Among 13 crystals that contain carbon, the search is for a crystal with a transverse speed of sound of 3.70 km/s, allowing 0.10 km/s. Each candidate's transverse speed of sound is computed in turn with r2SCAN in VASP. Each candidate's mean atomic mass is known from the outset and appears in the table below.

| candidate | structure | mean atomic mass (u) |
|---|---|---|
| Si2CO6 | C2 | 18.2 |
| TaC | rock salt | 96.5 |
| Si3GeC4 | P-43m | 25.6 |
| ZrTaCN | P4/mmm | 74.5 |
| Hf4CN3 | Pm-3m | 96.0 |
| SiC | I2_12_12_1 | 20.0 |
| MoC | rock salt | 54.0 |
| Ti3AlC | Pm-3m | 36.5 |
| YScC3N6 | Cm | 23.1 |
| ZrTaC2 | R-3m | 74.0 |
| Ti3AlC2 | P6_3/mmc | 32.4 |
| GeC | P3m1 | 42.3 |
| ZrTiC2 | P4/mmm | 40.8 |

In crystals that contain carbon, as earlier calculations show, a higher mean atomic mass mostly coincides with a lower transverse speed of sound. The search takes this tendency as its guide.

1. Calculated first, Si2CO6 has a transverse speed of sound of 4.83 km/s.
2. Since the value is too high, the next candidate should have a higher mean atomic mass. GeC, with 42.3 u, gives 5.24 km/s.
3. Contrary to expectation, GeC lies further from the target. The mean atomic mass alone does not decide the outcome, and the search goes on. Since the value is too high, the next candidate should have a higher mean atomic mass. ZrTaCN, with 74.5 u, gives 4.21 km/s.
4. Linear estimation gives a mean atomic mass of about 90.4 u for the target. Among the candidates left, Hf4CN3 lies nearest at 96.0 u, and its result is 3.69 km/s.

That matches the target of 3.70 km/s, so this crystal is the one being looked for.